### Selecting one of the films that contain oxygen by its electron affinity

This memo covers a search through 12 films that contain oxygen for an electron affinity of 3.85 eV, with a tolerance of 0.20 eV. I run PBE calculations in SIESTA on one candidate at a time. All structures used here had already been relaxed with PBEsol.

I collected the band gap of the candidates from earlier calculations in the following table.

<table>
<tr><th>candidate</th><th>crystal structure</th><th>film</th><th>band gap (eV)</th></tr>
<tr><td>ScAlO3(11-20)</td><td>R3c</td><td>7.6 Å</td><td>3.736</td></tr>
<tr><td>Ga2O3(100)</td><td>C2/m</td><td>6.0 Å</td><td>2.196</td></tr>
<tr><td>KAgSiO3(001)</td><td>C2/c</td><td>10.0 Å</td><td>2.232</td></tr>
<tr><td>Al2O3(001)</td><td>C2/m</td><td>16.4 Å</td><td>2.897</td></tr>
<tr><td>La2O3(0001)</td><td>P-3m1</td><td>12.1 Å</td><td>4.072</td></tr>
<tr><td>AlInO3(11-20)</td><td>R3c</td><td>5.2 Å</td><td>1.677</td></tr>
<tr><td>Li2NbBiO6(11-20)</td><td>R-3</td><td>7.8 Å</td><td>0.985</td></tr>
<tr><td>CaMoO4(001)</td><td>I4_1/a</td><td>11.3 Å</td><td>3.210</td></tr>
<tr><td>SiGeO4(100)</td><td>Cmmm</td><td>12.1 Å</td><td>2.677</td></tr>
<tr><td>HfO2(010)</td><td>P2_1/c</td><td>7.7 Å</td><td>2.227</td></tr>
<tr><td>AlInCdO4(11-20)</td><td>R3m</td><td>6.6 Å</td><td>1.382</td></tr>
<tr><td>ZrHfO4(100)</td><td>P2_1</td><td>10.1 Å</td><td>3.385</td></tr>
</table>

Earlier results for films that contain oxygen show that those with a larger band gap mostly have a smaller electron affinity. This relation guides the choice among the candidates. For SiGeO4(100), the first candidate, I get 5.28 eV. The value lies above the target, which points to a larger band gap. The next candidate is ZrHfO4(100), with 3.385 eV, and it yields 3.53 eV. A straight line through the last two results puts the target at a band gap of about 3.256 eV. Of the remaining candidates, CaMoO4(001) comes nearest (3.210 eV), and it gives 3.95 eV. This is the crystal I was looking for, so the search ends here.